### Finding the biaxial strain in the (11-20) plane that gives Zn2SiSnO6 (R3) a set band gap

Using the unnamed code with HSE06, we change the biaxial strain in the (11-20) plane for Zn2SiSnO6 (R3) until its band gap lies within 0.030 eV of 3.650 eV. Relaxation of the structures had been done earlier, with r2SCAN. The available settings are 0, +1.2, +2.4 and +3.6 %, and no others.

We start at 0 % and obtain 4.036 eV. The first run used an end setting of the range and its result was too high, so only settings on one side remain. The next is +2.4 %, which gives 3.635 eV. That meets the target 3.650 eV within the tolerance. Search complete after two runs.